Using PBE in VASP, we determine at which biaxial strain in the (010) plane the volume per atom of YTaO4 (P2_1) comes to 12.008 Å³, within 0.020 Å³. The data set covers the settings -1, -0.5, 0, +0.5 and +1 % and no others.

At +0.5 %, the starting point, the result is 12.244 Å³. Because stretching a crystal usually gives it more volume, a result that is too high tells us which side to search on. The next run uses 0 % and gives 12.163 Å³.

From the last two runs, a linear estimate places the target at roughly -0.96 %. The next run is at -1 %, the closest available setting, and yields 12.006 Å³. Since this lies within the tolerance, the search is finished.